I look for the share of Hf replaced by Zr that gives Hf4Nb2C3N3 (Pm) a density of 8.38 g/cm³, within 0.20 g/cm³. Method: PET-OMat-S, run in UPET. Runs are possible at 0, 25, 50, 75 and 100 % only.

I start at 50 %. It gives 9.30 g/cm³. The result is too high. With only one point I do not know which way to move, so I run 25 %: 10.37 g/cm³. A linear estimate gives about 71 %. I take 75 %, the nearest setting, and get 8.25 g/cm³. That is within the tolerance, so I stop here.